Calculations with SevenNet-0 in SevenNet 0.13.0 are used to find the strain along [100] under uniaxial stress at which the transverse strain of Sr2TaFeO6 (P4/mmm) equals -0.19 % to within 0.04 %. Only the settings -1.6, -0.8, +0.8 and +1.6 % were available for the runs.

Starting at -0.8 %, the calculation gives 0.20 %.

It is known that a crystal that is stretched in one direction usually shrinks across it. With the present value too high, the next run therefore uses +0.8 %, which yields -0.20 %.

Since this result is close enough to the target of -0.19 %, the search ends.